We look for the biaxial strain in the (001) plane at which AlCo (CsCl type) has a mean nearest-neighbour distance of 2.475 Å. A difference of 0.001 Å is allowed. The runs use CHGNet 0.3.0 in the chgnet package. Only a fixed set of settings can be used. These are -1, -0.5, 0, +0.5 and +1 %.

The first setting is 0 %. It gives 2.472 Å. From physics we know that stretching a crystal usually moves its atoms apart. The current value is too low, so we move to +0.5 %. The result is 2.475 Å. The value matches 2.475 Å within the tolerance, and no further run is needed.